### Worked solution: matching the density of Ti2N (I4_1/amd) by choice of pressure

Question: for which pressure is the density of Ti2N (I4_1/amd) equal to 5.050 g/cm³, within 0.009 g/cm³? I settle it with calculations at the PBEsol level in VASP 6.6.1. The settings available to me are 0, 2.5, 5 and 7.5 GPa, and nothing in between.

My first calculation is at 0 GPa, and the result is 4.922 g/cm³.

With the value too low, I use the fact that pressure raises the density and pick 5 GPa next. This gives 5.048 g/cm³.

With this I have met the target of 5.050 g/cm³ after two runs.